### Finding the strain along [0001] under uniaxial stress that gives FeAgC2O6 (R-3) the wanted volume per atom

At which strain along [0001] under uniaxial stress does the volume per atom of FeAgC2O6 (R-3) come to 11.28 Å³, within 0.01 Å³? Calculations with PET-OMat-S in UPET 0.3.1 answer this. Runs are possible at -3, -2, -1 and 0 % and at no other setting.

At 0 %, the first calculation gives 11.32 Å³.

With the result too high, the choice of the next setting follows from the fact that stretching a crystal usually gives it more volume. Running −1 % gives 11.25 Å³. The search ends without a setting inside the tolerance. Settings −1 % and 0 % are neighbours, and their results bracket 11.28 Å³ without either falling within range. Of the two, −1 % comes closest with 11.25 Å³. Interpolating linearly between them puts the target at about −0.6 %.